The question is this. At what share of Ni replaced by Pt does the lattice parameter a of NiCuIr (P3m1) reach 2.6660 Å, within 0.0040 Å? We answer it with PET-OMat-S calculations in UPET. Calculations can be run at 0, 33.3, 66.7 and 100 %, and at no other setting.

To begin, we take 66.7 %. This yields 2.6956 Å. The value is above the target. To find out which way to move, we add a run at 0 %. This gives 2.6450 Å.

A linear estimate from the last two points puts the target near 28 %. We run at 33.3 %, the closest setting on offer, and get 2.6652 Å. The result falls within the tolerance. No further runs are needed.